We want to find, among 13 crystals of space group Fm-3m, one with a formation energy of −2.211 eV/atom (within 0.100 eV/atom). Each candidate is calculated in turn using r2SCAN in VASP 6.6.1.

Here is the mean atomic mass of every candidate, which is already available.

| candidate | mean atomic mass (u) |
|---|---|
| Rb2TeBrF6 | 49.2 |
| V3Mo | 62.2 |
| K3MoCl6 | 42.6 |
| K3MoF6 | 32.7 |
| Sr2CrGeO6 | 39.6 |
| Co7W | 74.5 |
| K3MoBr6 | 69.3 |
| K3MoI6 | 97.5 |
| Na2PbClF6 | 40.3 |
| K2PtI6 | 115.0 |
| La2TiAlSe6 | 82.6 |
| TaInSn2O6 | 62.9 |
| Li3Hg | 55.4 |

To choose the next candidate, it helps that for crystals of space group Fm-3m a higher mean atomic mass has mostly gone with a higher formation energy in earlier results. The first candidate, Sr2CrGeO6, gives −2.569 eV/atom. The value is below the target. A crystal with a higher mean atomic mass is needed, so I took Rb2TeBrF6 (mean atomic mass of 49.2 u), and it gives −2.185 eV/atom. This crystal matches the target within tolerance, which ends the search.